Among 9 crystals of space group P4/mmm that contain copper, we search for one with a density of 8.730 g/cm³ within 0.200 g/cm³, calculating each candidate separately with PBE in VASP.

The candidates, with their known mean atomic mass, are:

```
candidate   mean atomic mass (u)
Ti2CoCu                     54.6
Y2Ga8Cu                     72.6
Ba2LuCu3O6                  61.4
Zr2CuSbO6                   46.4
Ta2CuPt                    155.1
CuAgF2                      52.4
K2FeCuH6                    20.4
ScCr2CuS4                   42.6
Cu6AuSn                     87.1
```

For crystals of space group P4/mmm that contain copper, a higher mean atomic mass mostly goes with a higher density, as earlier results show. We use this to choose.

We begin with Zr2CuSbO6 and obtain 5.560 g/cm³. As the value falls short of the target, the next candidate should have a higher mean atomic mass. This is Y2Ga8Cu, at 72.6 u, which gives 6.369 g/cm³. The last two results, joined by a straight line, point to a mean atomic mass of about 149.1 u. Nearest among those left is Ta2CuPt (155.1 u), which yields 15.914 g/cm³. Drawing a straight line through the last two points suggests a mean atomic mass of roughly 93.0 u. We take Cu6AuSn, with 87.1 u, and obtain 10.272 g/cm³. In this exercise the search finds no crystal. The results so far, read with the guiding rule, narrow the mean atomic mass of the wanted crystal to the range from 72.6 u to 87.1 u. No untried candidate has a value in that range. The best result, 10.272 g/cm³, belongs to Cu6AuSn.